## Selecting from crystals that contain sulfur by volume per atom

The target is a volume per atom of 26.1 Å³, within 0.4 Å³, among 10 crystals that contain sulfur. Each candidate is calculated separately with PET-OMat-S in UPET 0.3.1.

Known values of mean atomic mass for the candidates:

```
candidate	structure	mean atomic mass (u)
Ni3SeS	P3	57.42
GaCuSeS	Cc	61.08
FeSeS	P2/m	55.63
CaCd2S3	Cmmm	60.18
Zn2PbSeS2	I-4m2	80.18
Ba2MnHgS4	P4/mmm	82.30
Be2Cd3TeS4	I-4m2	61.11
ZnPbSeS	P4/mmm	95.90
Zr2PtSnS8	C2/m	62.73
Zn3Cd2Te2S3	R3m	77.23
```

Among crystals that contain sulfur, a higher mean atomic mass mostly goes with a larger volume per atom, according to earlier results. The search uses this.

Calculated first, CaCd2S3 gives 25.1 Å³.

Too low. Moving to a higher mean atomic mass, the next candidate is Be2Cd3TeS4 (61.11 u), which yields 22.5 Å³.

The step to Be2Cd3TeS4 went away from the target despite the rule of thumb. Since the mean atomic mass is not all that counts, the search goes on. To bring the value up, the next pick had a higher mean atomic mass. It was Zr2PtSnS8, whose mean atomic mass was 62.73 u, and the result was 23.1 Å³.

That is too low, so a crystal with a higher mean atomic mass comes next: Zn3Cd2Te2S3, with 77.23 u. It gives 26.2 Å³.

Being close enough to 26.1 Å³, this crystal ends the search.